The question here is at which biaxial strain in its plane the film height of ZrSe3 (single layer) reaches 6.14 Å, within 0.01 Å. We answer it with optB86b-vdW calculations in VASP. Keep in mind that runs are possible only at -0.8, 0, +0.8 and +1.6 %, and at no other setting.

At 0 %, our first calculation comes out at 6.22 Å. The result is too high, and we need a second point to know which way to move. At +0.8 % we get 6.18 Å. A straight line through the two most recent points crosses the target at about +1.60 %. Running at the nearest setting, +1.6 %, gives 6.14 Å. That is within the tolerance of the target, so the search ends here.